Among 15 crystals of three elements, one with a volume per atom of 12.462 Å³, within 0.800 Å³, was to be found. Candidates were calculated one at a time with PET-MAD-S 1.6+D3(BJ) in UPET. The mean atomic mass is already known for every candidate and is listed below:

```
candidate,structure,mean atomic mass (u)
SiGe3O8,P2/m,31
Ca4CI4,I4/mmm,76
AgNO2,Imm2,38
MgZn3F8,Immm,31
Zn7Se3S4,R3m,59
YPtBi,half-Heusler,164
CaMgF4,I4_1md,23
LaAlO3,Imma,43
SrSnO3,cubic perovskite,51
Ca3Sc2N4,C2/c,30
Al5GaSb6,Pm,78
MoTeS,P-3m1,85
RuAsP,Pmn2_1,69
La2Br5Cl,Pm,89
In3Sb2As,Imm2,110
```

The candidates were chosen with the help of earlier results for crystals of three elements, in which a higher mean atomic mass mostly goes together with a larger volume per atom.

1. For Al5GaSb6, the first candidate, the volume per atom came out as 28.980 Å³.
2. Too high a result was obtained, and the next candidate, CaMgF4, was picked for its lower mean atomic mass of 23 u. Its result is 13.108 Å³.

This agrees with the target of 12.462 Å³ within the tolerance, and the search was concluded with this crystal. In total, two runs were made.